For PdRh (P4/mmm), we look for the strain along [110] under uniaxial stress at which the Fermi velocity equals 3.707 ×10⁵ m/s within 0.010 ×10⁵ m/s. Each run uses SCAN in VASP. Our calculations admit no settings other than -3.6, -2.4, -1.2 and 0 %.

At 0 %, the starting point, the calculation yields 3.885 ×10⁵ m/s.

An extreme setting starts the search, and its result exceeds the target. This leaves candidates on one side only. Among them, -2.4 % comes next and gives 3.709 ×10⁵ m/s.

With this value inside the tolerance, the search stops. It takes two runs in all.